### Adjusting pressure to reach a set minimum direct gap for ZnTe (P6_422)

Objective: a minimum direct gap of 1.470 eV ± 0.040 eV for ZnTe (P6_422), reached by adjusting the pressure. Method: HSE06, run in VASP 6.6.1. No settings other than 0, 2, 4, 6 and 8 GPa can be run.

Run 1 at 0 GPa: 1.273 eV. With 4 GPa, the next run gives 1.668 eV. This follows from the first run, which used the outermost setting and returned a value that was too low, so only one side of the range was left to search.

A straight line through the two latest points meets the target near 2.0 GPa, so 2 GPa is chosen. Result: 1.479 eV. That meets the target of 1.470 eV within the set tolerance, so no further runs are needed.

The table below lists all runs described above, in the order in which they were made.

\begin{tabular}{lr}
\hline
pressure (GPa) & minimum direct gap (eV) \\
\hline
0 & 1.273 \\
4 & 1.668 \\
2 & 1.479 \\
\hline
\end{tabular}